# Picking from elemental crystals by estimated Vickers hardness

The aim is a crystal with an estimated Vickers hardness of 4.24 GPa, within 0.20 GPa, chosen from 11 elemental crystals. Candidates are calculated one by one with LDA in CP2K 2026.2.

From earlier calculations I already know the volume per atom of each candidate:

```
candidate	structure	volume per atom (Å³)
Ge	diamond	21.859
Si	diamond	19.568
Sn	diamond	32.973
Si	Cmcm	21.053
Si	C2/m	20.316
Si	Ia-3	17.628
Ge	P6_3/mmc	21.820
Sn	P6_3/mmc	32.932
Si	P6_3/mmc	19.556
Si	R-3	17.429
C	diamond	5.518
```

Within elemental crystals, earlier results point to a trend: the volume per atom and the estimated Vickers hardness mostly move in opposite directions. I choose the next candidate with this in mind.

1. For Si (Ia-3), the first candidate, I find 10.23 GPa.
2. Too high, then. I move to Si (diamond), whose volume per atom is larger at 19.568 Å³, and get 9.94 GPa.
3. The result is too high. The next candidate should have a larger volume per atom, so I take Si (Cmcm), with 21.053 Å³, and obtain 7.48 GPa.
4. Since the value lies above the target, I choose a crystal with a larger volume per atom. This is Ge (diamond) (21.859 Å³), which gives 8.31 GPa.
5. The result for Ge (diamond) moved away from the target, against the rule of thumb, so the volume per atom is not all that matters. I carry on with the search. Since the value lies above the target, I choose a crystal with a larger volume per atom. This is Sn (P6_3/mmc) (32.932 Å³), which gives 4.20 GPa.

The result lies within the tolerance of the target, which makes this the crystal I wanted.